## The formation energy across crystals that contain selenium and the search for a match

We searched 14 crystals that contain selenium for a formation energy of -0.3145 eV/atom (within 0.0300 eV/atom). The formation energy of each candidate was computed in turn with PBEsol in ABINIT 10.8.3.

The mean atomic mass of each candidate is already available, as the following table shows.

```
candidate      structure  mean atomic mass (u)
KLiNb2Se4          P-3m1                  68.5
TiSnSe4O12           P-1                  37.5
Sc2GaInSe6         P-6m2                  74.8
Zn5Te4Se             I-4                  91.6
Sn4PbSe5          I4/mmm                 107.7
ScIn2SbTe3Se3       Imm2                 101.6
TeSe                  C2                 103.3
Zn2HgTe2Se          P3m1                 110.9
Mg2Hg2SeS3          P3m1                  78.1
Zn6Be2TeSeS6          Pm                  50.6
Be4TeSe3           P-43m                  50.1
Zn5SeS4              R3m                  53.4
LiAgSe              P2_1                  64.6
MgZn8CdSe10           Pm                  72.5
```

Earlier work on crystals that contain selenium shows that their mean atomic mass and formation energy mostly rise together: a higher mean atomic mass tends to mean a higher formation energy. This informs our choice.

The search starts with Sc2GaInSe6, which gives -0.9023 eV/atom. Being below the target, this calls for a candidate with a higher mean atomic mass. Zn2HgTe2Se, at 110.9 u, gives -0.3195 eV/atom. This meets the target of -0.3145 eV/atom within the tolerance, so the search ends with this crystal.